# Finding the biaxial strain in its plane that gives BiAsTeSe2 (single layer) the wanted film height

The goal is a film height of 7.00 Å for BiAsTeSe2 (single layer), with a tolerance of 0.01 Å, and the setting we vary is the biaxial strain in its plane. Each run is a PBE calculation in VASP 6.6.1. We can only run the calculation at a fixed set of settings, namely -2, -1, 0, +1 and +2 %.

We start at 0 % and get 7.07 Å. We're above the target, and from one run we can't see which way to go. The next run, at -1 %, gives 7.13 Å. If we draw a straight line through the last two runs, it reaches the target at about +1.2 %. The nearest setting we can use is +1 %, and that gives 7.00 Å. That meets the target: at +1 % we get 7.00 Å, after three runs in total.

To keep track, the table below lists every run so far in the order it was carried out.

| strain (%) | height (Å) |
|---|---|
| 0 | 7.07 |
| -1 | 7.13 |
| 1 | 7.00 |